The aim here is to find the pressure at which Sb (Pm-3m) attains a lattice parameter a of 3.05 Å, to within 0.01 Å. The lattice parameter a is computed with PBE in GPAW. It should be kept in mind that the calculations were restricted to 0, 1, 2 and 3 GPa.

The search opens with a run at 1 GPa, which gives 3.08 Å.

The current value is too high, and the physics offers a clear guide here: pressure usually shortens the lattice parameters. Following this, the search turns to 3 GPa, where the value is 3.05 Å.

The value falls within the tolerance, and the search stops here, having used two runs.